# Finding the share of Mo replaced by Ta at which MoN (WC type) reaches a given lattice parameter c

Consider MoN (WC type). Calculations with RPBE in Quantum ESPRESSO are used to find the share of Mo replaced by Ta at which its lattice parameter c equals 2.858 Å, to within 0.003 Å. Runs are available only at 0, 33.3, 66.7 and 100 %, and no intermediate settings may be used.

We begin at 66.7 % and obtain 2.879 Å. Because the value is too high and one point fixes no direction, we take a second point at 0 %, where we find 2.857 Å. This is within the tolerance of the target, so the search ends here.